Target: a volume per atom of 30.5 Å³ for ZnCdTe2 (P3m1), within 0.1 Å³. Setting varied: biaxial strain in the (0001) plane. Each run is calculated with PET-OMAD-S in UPET. The set of permitted settings is limited to -3, -1.5, 0, +1.5 and +3 %.

The search starts at -3 %, where the result is 29.8 Å³. It is known that stretching a crystal usually gives it more volume. As the value so far is too low, -1.5 % is the appropriate next setting. It yields 30.4 Å³. That lies within the tolerance, which ends the search.